Screening crystals that contain phosphorus by density

We look for a crystal with a density of 3.2 g/cm³, give or take 0.1 g/cm³, among 14 crystals that contain phosphorus. Each candidate is calculated in turn with GFN1-xTB in tblite. Below are the candidates together with their known mean atomic mass.

| candidate | structure | mean atomic mass (u) |
|---|---|---|
| AlGa2InAs2P2 | Pm | 61.63 |
| Al5As4P | R3m | 46.56 |
| In5AsP4 | Imm2 | 77.29 |
| Ga7As6P | R3m | 69.18 |
| Ga4SbAs2P3 | Cm | 64.34 |
| Al3GaIn3P7 | R3m | 50.85 |
| Al3InAs3P | Cm | 56.44 |
| Ga2In3As2P3 | Cm | 72.67 |
| Al2GaP3 | P3m1 | 36.10 |
| Al3Ga2As4P | Imm2 | 55.11 |
| Ga2In3P5 | Imm2 | 63.88 |
| Ga2AsP | Cm | 61.34 |
| In4SbAs2P | I-4 | 95.23 |
| AlGa2P3 | Imm2 | 43.23 |

In crystals that contain phosphorus, as earlier results show, the density is mostly higher when the mean atomic mass is higher. This served as our guide in the search.

The first candidate is In5AsP4, and its density comes out as 4.8 g/cm³. To bring the value down, we take AlGa2P3, which has a lower mean atomic mass (43.23 u). This gives 3.2 g/cm³. This crystal therefore meets the requirement, which completes the search after two runs.